**The Debye temperature of crystals that contain germanium: a targeted search**

Calculations with SevenNet-l3i5 in SevenNet are used to identify which of 12 crystals that contain germanium has a Debye temperature of 236 K, within 10 K. The candidates are treated one at a time. The known mean atomic masses of the candidates are listed in the table below.

| candidate | mean atomic mass (u) |
|---|---|
| SiGeSn2O8 (Pmmm) | 38.8 |
| Ni2CuGe2 (Pmma) | 65.2 |
| HfCo2SiGe (Cmcm) | 79.4 |
| GeCO4 (I-4) | 24.8 |
| Si7Ge3 (Cm) | 41.4 |
| Pd2Pt2SiGe (Pmmm) | 117.3 |
| Si2GeSnO8 (C2) | 31.3 |
| Hf2SiGe3N8 (Cm) | 51.1 |
| Ge2SnO6 (C2) | 40.0 |
| SiGeSn2 (P-4m2) | 84.5 |
| NiRuSiGe (P2_1) | 65.1 |
| RuGeO4 (Cmmm) | 39.6 |

Earlier results for crystals that contain germanium show that those with a higher mean atomic mass mostly have a lower Debye temperature. This guides the choice of candidates.

The first candidate is Ge2SnO6, whose Debye temperature comes out as 261 K. This is too high, so a crystal with a higher mean atomic mass is taken next: Si7Ge3, whose mean atomic mass is 41.4 u. It gives 437 K. Against the rule of thumb, Si7Ge3 lies further from the target than the previous candidate. The mean atomic mass alone therefore does not determine the result, and the search proceeds. As the value exceeds the target, the next candidate is chosen with a higher mean atomic mass. This is HfCo2SiGe (79.4 u), which yields 310 K. Since the value is too high, a candidate with a higher mean atomic mass follows, namely SiGeSn2 with 84.5 u. The calculation gives 234 K. The search is complete, since this crystal meets the target, 236 K.